The question here is which of 14 single layers has an in-plane Young's modulus of 23 N/m, within 4 N/m. The in-plane Young's modulus is calculated with PW91 in GPAW, one candidate at a time. We already have the mean nearest-neighbour distance of each candidate from earlier calculations. I have listed them here:

```
candidate  mean nearest-neighbour distance (Å)
GeI2                                    3.0318
PtSe2                                   2.5300
Ga2SeS                                  2.4346
MoSe2                                   2.5419
PtS2                                    2.4041
PbO2                                    2.2294
WTe2                                    2.7366
WSe2                                    2.5481
CdI2                                    3.0277
PtO2                                    2.0457
WS2                                     2.4203
MoTe2                                   2.7311
In2SeS                                  2.6094
MoS2                                    2.4138
```

For single layers, earlier results suggest that the mean nearest-neighbour distance and the in-plane Young's modulus mostly move in opposite directions: a larger mean nearest-neighbour distance tends to mean a lower in-plane Young's modulus. I chose the candidates with this in mind. Starting with PtSe2, the result was 66 N/m. Too high, so the search moved to a larger mean nearest-neighbour distance. The next candidate, WTe2 with 2.7366 Å, gave 86 N/m. Against the rule of thumb, WTe2 took the result further from the target. So the mean nearest-neighbour distance is only part of the picture, and the search continues. Since the result is above the target, I moved to a larger mean nearest-neighbour distance and took GeI2 (3.0318 Å), which gave 23 N/m. That matches the target of 23 N/m within the tolerance, so this is the crystal I was looking for. It took three runs to find it.